For W2Mo2Se5S3 (P3m1), we want the biaxial strain in the (0001) plane at which its minimum direct gap equals 1.16 eV within 0.02 eV. Runs with PBE+D3(BJ) in GPAW 26.7.0 settle this. The settings available for the runs were -1.5, -0.75, 0, +0.75 and +1.5 %, and no others.

At +0.75 %, the first calculation gives 0.99 eV. That is too low, and one run does not tell us which way to go, so a second run follows at −0.75 %. It gives 1.17 eV. The result is within the tolerance, so the search is complete after two runs in total.